Searching crystals of two elements for a wanted elastic constant C12

Which of 8 crystals of two elements has an elastic constant C12 of 31.43 GPa, within 0.80 GPa? We calculate the elastic constant C12 with vdW-DF2 in SIESTA 5.4.2, one candidate at a time.

We already know the volume per atom of every candidate from earlier calculations. Here they are.

```
candidate    structure  volume per atom (Å³)
ScN          rock salt                  12.1
NaCl         rock salt                  23.1
CaTe       zinc blende                  45.1
Li3Au            Fm-3m                  15.9
Li3Ag            Fm-3m                  16.8
KCl          rock salt                  31.6
Li3Cd            Fm-3m                  18.0
Li3Zn            Fm-3m                  15.9
```

We use a trend from earlier results. In crystals of two elements, the elastic constant C12 is mostly lower when the volume per atom is larger.

1. The first candidate is Li3Cd. Its elastic constant C12 comes out at 25.37 GPa.
2. Too low. We move to a smaller volume per atom and pick Li3Au, whose volume per atom is 15.9 Å³. This gives 34.36 GPa.
3. From a straight line through the two most recent points, a volume per atom of about 16.6 Å³ is expected to meet the target. Among those left, Li3Ag (16.8 Å³) is nearest, and its result is 30.91 GPa.

So the search ends with this crystal, close enough to 31.43 GPa.